## Crystals that contain tantalum: search for a given formation energy

Among 14 crystals that contain tantalum, we looked for a formation energy of −0.681 eV/atom to within 0.100 eV/atom, calculating one candidate at a time with PBEsol in VASP.

The table below lists the volume per atom of each candidate, taken from earlier calculations.

| candidate | volume per atom (Å³) |
|---|---|
| TaNbMo3 (Cm) | 16.133 |
| NaTiTa2O6 (Fm-3m) | 12.310 |
| Ta2Nb3P5 (R-3m) | 15.801 |
| Ta3Al5W2 (P4/mmm) | 15.869 |
| Ta3Nb2Ru5 (P4/mmm) | 15.522 |
| La3Y3TaNbO14 (P1) | 13.725 |
| TaNbGa6 (C2/m) | 15.427 |
| TaWMoP3 (P3m1) | 14.616 |
| Ti3TaZn2Si2 (Fmm2) | 14.585 |
| TaAl2PO8 (P2) | 9.039 |
| TaNb2VN4 (Pmm2) | 10.130 |
| Ti2TaAl3Co6 (Pmm2) | 12.372 |
| Ba4TiTa2FeO12 (I4/mmm) | 13.210 |
| Ta2CoCuSn2 (P3m1) | 16.322 |

Among crystals that contain tantalum, a larger volume per atom had mostly gone with a higher formation energy in earlier results, and we chose candidates accordingly.

The search began with TaNbGa6. Its formation energy was −0.296 eV/atom. This was too high, so a crystal with a smaller volume per atom came next: TaWMoP3, whose volume per atom is 14.616 Å³. It gave −0.737 eV/atom. The result was within the tolerance, and the search ended with this crystal.